This section asks which of 10 crystals of space group P-43m that contain tellurium reaches a maximum zone-centre phonon frequency without LO shift of 403.18 cm⁻¹, to within 10.00 cm⁻¹. Candidates are calculated one by one with PBEsol in the unnamed code. Each candidate's mean atomic mass is already available. The values are given below.

| candidate | mean atomic mass (u) |
|---|---|
| Hg3PbTe4 | 164.9 |
| Mg3CdTe4 | 87.0 |
| Be4Te3O | 54.4 |
| ZnHg3Te4 | 147.2 |
| Mg3HgTe4 | 98.0 |
| BeCu3Te4 | 88.8 |
| MgHg3Te4 | 142.1 |
| Mg3ZnTe4 | 81.1 |
| Na3VTe4 | 78.8 |
| Mg3BeTe4 | 74.0 |

Earlier results for crystals of space group P-43m that contain tellurium show that those with a higher mean atomic mass mostly have a lower maximum zone-centre phonon frequency without LO shift. This guides the choice of candidates.

The first candidate, Na3VTe4, gives 307.75 cm⁻¹. A result that is too low calls for a lower mean atomic mass. The candidate Be4Te3O has 54.4 u. It yields 553.02 cm⁻¹. A straight line through the last two points indicates a mean atomic mass of about 69.3 u, and Mg3BeTe4, whose mean atomic mass of 74.0 u is the nearest among the rest, returns 407.75 cm⁻¹. This value is within the tolerance. The search thus ends after three runs with this crystal.